Strain along [0001] under uniaxial stress as a means of fixing the density of AlIn3O6 (R3)

This experiment determines, with PBE in VASP, the strain along [0001] under uniaxial stress at which AlIn3O6 (R3) has a density within 0.01 g/cm³ of 6.57 g/cm³. The protocol allows calculations at -2.4, -1.6, -0.8 and 0 % and at no intermediate or further settings.

Starting at 0 %, the calculation yields 6.48 g/cm³. The current result is too low. It is known that stretching a crystal usually lowers its density, so the search moves to -0.8 %, where the value is 6.51 g/cm³. Drawing a straight line through the two latest results puts the target near -2.40 %, so the next run is at -2.4 %. It gives 6.57 g/cm³. The value is within the tolerance, which ends the search after three runs.